Finding the pressure that gives CdGeAs4P2 (P-6m2) a target volume per atom

The volume per atom of CdGeAs4P2 (P-6m2) depends on the pressure, and PBE+D3(BJ) runs in VASP are used to find where it reaches 16.695 Å³, within 0.100 Å³. The workflow accepts 0, 3, 6 and 12 GPa as settings and no others.

The initial run is made at 0 GPa and gives 18.711 Å³. It is known that pressure lowers the volume per atom. As the value so far is too high, 3 GPa is the appropriate next setting. It yields 18.063 Å³.

A straight line through the last two runs reaches the target at about 9.3 GPa. The nearest available setting is 12 GPa, which gives 16.674 Å³. The search ends at 12 GPa, where the result of 16.674 Å³ is within the tolerance.